We calculate the density of ScGe2SbTe5 (P3m1) with rev-vdW-DF2 in VASP at several values of the strain along [1-100] under uniaxial stress until it equals 6.05 g/cm³ within 0.01 g/cm³. Runs are possible only at -1.6, -0.8, 0, +0.8 and +1.6 %.

A first run at +1.6 % yields 5.97 g/cm³. Because stretching a crystal usually lowers its density, a value that is too low calls for 0 %. Result: 6.01 g/cm³. The last two runs, joined by a straight line, point to about −1.60 %. At −1.6 %, the closest available, the result is 6.06 g/cm³. This lies within the tolerance. Done after three runs.

The table below gathers these runs in sequence.

| strain (%) | density (g/cm³) |
|---|---|
| 1.6 | 5.97 |
| 0 | 6.01 |
| −1.6 | 6.06 |